On the biaxial strain in the (0001) plane required for a given electronic permittivity of ScInN2 (R-3m)

For ScInN2 (R-3m), the biaxial strain in the (0001) plane is sought at which the electronic permittivity comes to 9.38, within 0.02. Each run is a calculation with PBE in Quantum ESPRESSO 7.5. The set of settings at which calculations were possible is limited to -2, -1, 0 and +1 %.

Calculated at 0 %, the value is 9.23. This value is too low. Since a single run does not indicate in which direction to proceed, a second calculation is made at +1 %, which yields 9.38. The search is thus complete after two runs: +1 % gives 9.38, which is within the tolerance.